For GaCuTeS (R3m), the transverse strain should reach 0.415 %, within 0.040 %. The task is to find the strain along [0001] under uniaxial stress at which this happens. Each run is a PBEsol calculation in GPAW 26.7.0. We were limited to runs at -2, -1, +1 and +2 %.

The first calculation is at -1 %. The result is 0.197 %. So far the result is too low. Since a crystal that is stretched in one direction usually shrinks across it, the next setting should be -2 %. The run with -2 % gives 0.423 %. This value is close enough to 0.415 %. No further runs are needed.